CuAuSn2 (R-3): the biaxial strain in the (0001) plane required for a given volume per atom

It was to be found at which biaxial strain in the (0001) plane the volume per atom of CuAuSn2 (R-3) comes to 19.707 Å³, within 0.040 Å³. For this, calculations were run with LDA in VASP. No runs can be made at settings other than -1, 0, +1 and +2 %.

The first run, at 0 %, gave 19.927 Å³.

It is known that stretching a crystal usually gives it more volume. With the current value too high, the search was therefore moved to -1 %, where 19.704 Å³ was found.

The target of 19.707 Å³ is met within the tolerance, so no further runs were needed.

Exactly 19.707 Å³ would be obtained at about -0.99 %, as estimated by interpolation between the runs.